Which of 13 crystals that contain molybdenum has a transverse speed of sound of 3.05 km/s, to within 0.10 km/s? To answer this, the transverse speed of sound is calculated with PBEsol in the unnamed plane-wave code for one candidate at a time. Previous calculations supply the following values of the mean nearest-neighbour distance for the candidates.

```
candidate          mean nearest-neighbour distance (Å)
Ta3Mo3C5N (P2)                                    2.19
PtIrWMo (Pmmm)                                    2.72
TiCu2Mo (Pmmm)                                    2.58
MoGeC2 (R3m)                                      1.99
VMoSi4 (C2/m)                                     2.56
NiMo3 (Pm-3n)                                     2.49
TaNbMoP3 (P3m1)                                   2.48
VMo3 (Fm-3m)                                      2.67
NbWMo2 (P2/m)                                     2.73
Al5RhWMo (P4/mmm)                                 2.70
HfWMoC3 (P3m1)                                    2.19
CrMo3N4 (P-6m2)                                   2.10
AgMo (Cmmm)                                       2.63
```

For crystals that contain molybdenum, earlier results suggest that a larger mean nearest-neighbour distance usually accompanies a lower transverse speed of sound, and the candidates are chosen with this in mind.

1. VMoSi4 is calculated first and gives 5.38 km/s.
2. To lower the result, the search moves to a larger mean nearest-neighbour distance, selecting NbWMo2 (2.73 Å). The value obtained is 3.10 km/s.

With this value, the crystal meets the target of 3.05 km/s and the search is complete after two runs.